### Finding the biaxial strain in the (0001) plane that gives SiO2 (P3_121) a wanted minimum direct gap

For SiO2 (P3_121), we look for the biaxial strain in the (0001) plane that brings the minimum direct gap to 6.025 eV, within 0.004 eV. Each setting is calculated with PBE, using VASP 6.6.1. Only the following settings can be run: -2.4, -1.6, -0.8 and 0 %.

At 0 % the result is 5.968 eV. First run: extreme setting, value too low. Only the settings on one side remain, so -1.6 % comes next. Result: 6.024 eV. The run at -1.6 % gives 6.024 eV, close enough to 6.025 eV. The search is finished after two runs.